# Tuning the volume per atom of AlNi (CsCl type) by strain along [111] under uniaxial stress

I now ask what strain along [111] under uniaxial stress brings the volume per atom of AlNi (CsCl type) to 12.124 Å³, allowing a tolerance of 0.010 Å³. To find out, I carried out a series of PBE calculations in VASP. The available data are limited to the settings -2, -1, 0, +1 and +2 %.

A first calculation at +2 % yields 12.241 Å³. The search has so far produced a value that is too high. As stretching a crystal usually gives it more volume, the setting to try next is +1 %. Its result is 12.167 Å³.

A straight line through the last two runs reaches the target at about +0.4 %. The nearest available setting is 0 %, and there I obtain 12.093 Å³. The search ends without a setting that satisfies the tolerance. I find the target of 12.124 Å³ enclosed by the results of the neighbouring settings 0 % and +1 %, yet both miss it by too much. The closest result is 12.093 Å³, for 0 %. Interpolating linearly between the two, I estimate that the target would be reached at about +0.4 %.